We are looking among 10 crystals that contain chlorine for one with a maximum zone-centre phonon frequency without LO shift of 251 cm⁻¹, to within 10 cm⁻¹. Each candidate is calculated separately with SevenNet-l3i5 in SevenNet. From earlier calculations we already know the volume per atom of every candidate. Here they are:

```
candidate            volume per atom (Å³)
CuCl (wurtzite)                      19.7
GaSnCl5 (Immm)                       29.4
Ta2Cl (C2/m)                         18.5
Sc2Ni2N3Cl3 (P-6m2)                  15.3
K2ReCl2F4 (P4/mmm)                   21.5
Na6BrCl5 (Cmmm)                      23.8
Bi2SCl2O (P-4m2)                     22.4
In4PClO4 (C2/m)                      18.4
K2CuSbCl6 (Fm-3m)                    27.6
Cs2RbCl3 (I4/mmm)                    42.5
```

Earlier results for crystals that contain chlorine show that those with a larger volume per atom mostly have a lower maximum zone-centre phonon frequency without LO shift. We use this to guide the choice among the candidates.

For Cs2RbCl3, the first candidate, the maximum zone-centre phonon frequency without LO shift is 125 cm⁻¹. Too low. The next candidate is GaSnCl5, with a smaller volume per atom of 29.4 Å³, and it gives 254 cm⁻¹. This is close enough to the target of 251 cm⁻¹, and the search ends with this crystal after two runs.